## Locating a required electron affinity among sheets that contain nitrogen

Among 10 sheets that contain nitrogen, a crystal with an electron affinity of 3.19 eV, within 0.09 eV, is sought. Candidates are calculated one after another with PBE+D3(BJ), using GPAW 26.7.0.

The table below lists the mean nearest-neighbour distance of each candidate, as obtained in earlier calculations.

| candidate | form | mean nearest-neighbour distance (Å) |
|---|---|---|
| ZrSnN2Cl2 | 2 layers | 2.3116 |
| NbAlBr2N2 | single layer | 2.1897 |
| GaN | single layer | 1.8849 |
| ZrTiN2Cl2 | 2 layers | 2.2299 |
| In2NCl | single layer | 2.1985 |
| HfTiN2Cl2 | single layer | 2.2087 |
| TiBrN | 2 layers | 2.2013 |
| HfNCl | single layer | 2.2869 |
| B4PN3 | 2 layers | 1.5127 |
| ZrHfN2Cl2 | 2 layers | 2.3227 |

For sheets that contain nitrogen, the electron affinity is mostly larger where the mean nearest-neighbour distance is larger, according to earlier results. This relation informs the selection. The first crystal taken up is HfNCl, and its electron affinity is found to be 3.99 eV. This is above the target, so a crystal with a smaller mean nearest-neighbour distance is taken next. The choice is NbAlBr2N2, whose mean nearest-neighbour distance is 2.1897 Å, and it gives 4.37 eV. With NbAlBr2N2, the search moved away from the target rather than toward it, in contradiction to the rule of thumb. Evidently more than the mean nearest-neighbour distance is involved. The search is carried on from here. Because the result lies above the target, the choice falls on a crystal with a smaller mean nearest-neighbour distance, namely GaN (1.8849 Å). The calculated value is 3.42 eV. As the value is too high, a candidate with a smaller mean nearest-neighbour distance is selected, namely B4PN3, with 1.5127 Å. Its result is 3.19 eV. This satisfies the tolerance, so the crystal is the one sought. The search required four runs in total.